**A crystal with a chosen band gap from among crystals that contain oxygen**

This section follows a search among 10 crystals that contain oxygen for a band gap of 7.602 eV, within 0.100 eV, in which the candidates are calculated one at a time with HSEsol in VASP. All structures had first been relaxed with LDA, and the present calculations were carried out on these relaxed structures. For guidance we have the mean atomic mass of each candidate, which is known in advance and given in the following table.

| candidate | structure | mean atomic mass (u) |
|---|---|---|
| Ba2TiSnO6 | Pmm2 | 54 |
| Y4ZrHfSi2O14 | Cm | 41 |
| ZrHfIn4Si2O14 | Cm | 46 |
| SiO2 | P4_12_12 | 20 |
| BaSrTi2O6 | Fm-3m | 42 |
| ScAlBi2O6 | R3 | 59 |
| SnO2 | P4_2/mnm | 50 |
| Ba2TaSbO6 | Fm-3m | 67 |
| LaNbGe2O8 | I-4m2 | 42 |
| LiNbO3 | R-3c | 30 |

Earlier results for crystals that contain oxygen show that those with a higher mean atomic mass mostly have a smaller band gap. This guides the choice among the candidates. Taking LiNbO3 as the first candidate, we obtain a band gap of 3.808 eV. Since the result falls short of the target, we turn to a lower mean atomic mass and take SiO2, with 20 u, which gives 7.565 eV. This meets the target 7.602 eV within the tolerance, and the search among the crystals concludes after two runs.